For Sr2ZrTiO6 (Amm2), I searched for the pressure that gives a lattice parameter b of 5.7046 Å within 0.0040 Å, using calculations with SevenNet-l3i5+D3(BJ) in SevenNet 0.13.0. Only 0, 2, 4 and 6 GPa could be used as settings in my runs.

My first run, at 0 GPa, gave 5.7811 Å.

The value so far was too high. Since pressure usually shortens the lattice parameters, I moved to 4 GPa, which gave 5.7292 Å.

Using the last two runs for a linear estimate, I expected the target at roughly 5.9 GPa. At 6 GPa, the closest setting I had, the result was 5.7058 Å.

Because this result is within the tolerance of the target, I did not need any further runs.